# Finding the biaxial strain in the (001) plane that gives SrTe (rock salt) a target band gap

We looked for the biaxial strain in the (001) plane that brings the band gap of SrTe (rock salt) to 3.439 eV (tolerance 0.009 eV), calculating with GLLB-SC in GPAW 26.7.0. All structures were relaxed with PBEsol before these calculations. Only -0.8, 0, +0.8 and +1.6 % can be used as settings for the runs.

Starting at 0 %, we obtain 3.326 eV. Too low, but a single run gives no direction, so we added a run at −0.8 %. It gives 3.245 eV.

Drawing a straight line through the last two results suggests about +1.12 %. The nearest setting we can use is +0.8 %, giving 3.380 eV. A straight line through the last two runs reaches the target at about +1.50 %. The nearest available setting is +1.6 %, which gives 3.434 eV. Close enough to 3.439 eV, so the search is complete.